Finding a chosen formation energy among crystals of four elements

Which of these 12 crystals of four elements has a formation energy of -3.59 eV/atom, within 0.09 eV/atom? The formation energy is calculated with MACE-MPA-0 in MACE, one candidate at a time. The volume per atom of each candidate comes from earlier calculations and is collected in the following table.

```
candidate,volume per atom (Å³)
Pt2Pb3SeS4 (Cm),23.5
CdSi2GeO7 (C2),11.3
TaPb2BiO6 (Pmm2),17.7
HfTiPb2O6 (P4mm),14.0
Al3GaSbAs3 (Pmm2),24.9
CuAgGeSe3 (Cm),24.3
Cu3Au3Sn5Sb (P3m1),21.7
Lu3Y3Ta2O14 (C2),13.3
NiPdPt2Si2 (P-4m2),14.9
Y4GaAgHg2 (R-3m),24.8
Mg2Zn2TeS3 (Amm2),24.1
Ga3CuP2S2 (P-4m2),20.1
```

As a guide, earlier results show that crystals of four elements with a larger volume per atom mostly have a higher formation energy.

The first crystal calculated is Mg2Zn2TeS3. Its formation energy is -0.94 eV/atom. Since the result is above the target, a crystal with a smaller volume per atom comes next. Lu3Y3Ta2O14, at 13.3 Å³, gives -3.60 eV/atom. That matches -3.59 eV/atom within the tolerance, so this crystal is the one sought, found after two runs.